**Crystals that contain selenium with a desired minimum direct gap**

Using Elk 10.4.9 with AM05, we screen 16 crystals that contain selenium one by one for a minimum direct gap of 0.617 eV within 0.100 eV. The calculations use structures previously relaxed with PBEsol. Each candidate's mean atomic mass is available beforehand:

```
candidate           mean atomic mass (u)
Pb3SeS2 (Immm)                     127.4
MgZnSe2 (R3m)                       61.9
Cd2TeSe (P-4m2)                    107.8
CaSe (rock salt)                    59.5
ScPbSe2I (I-4m2)                   107.4
MgCd3SeS3 (R3m)                     67.1
Cd2PbSe3 (I-4m2)                   111.5
Cd2TeSe (R3m)                      107.8
ZnSe (zinc blende)                  72.2
MgSe (rock salt)                    51.6
HgSe (P3_121)                      139.8
Sr3SeO2 (P-3m1)                     62.3
ScSnSe2I (I-4m2)                    89.7
Ca2TeSe (P-6m2)                     71.7
Sc2SeO2 (I4/mmm)                    40.2
BeSe (zinc blende)                  44.0
```

Guided by earlier results, in which crystals that contain selenium with a higher mean atomic mass mostly show a smaller minimum direct gap, the search proceeds accordingly.

The first candidate, ZnSe, gives 1.327 eV. The result exceeds the target. Next is ScSnSe2I, with a higher mean atomic mass of 89.7 u, which yields 0.563 eV. This crystal fulfils the requirement, and the search is complete after two runs.